The question is which shear strain between [100] and [001] gives CdHg3Te4 (P-4m2) a mean nearest-neighbour distance of 2.7834 Å, to within 0.0008 Å, and it is answered by Stillinger-Weber calculations in LAMMPS. Calculations are available only at 0, +1.5, +3 and +4.5 %, so the answer has to be chosen from among these settings.

A first calculation at 0 % yields 2.7985 Å. We started at one end of the available settings, and the value there is too high. Only the settings on the opposite side can help, so the next run uses +1.5 % and yields 2.7931 Å. Drawing a straight line through the last two results, we expect the target near +4.2 %. We therefore run at +4.5 %, the closest available setting, and obtain 2.7832 Å. Since this lies within the tolerance of the target value, we stop here, having made three runs in total.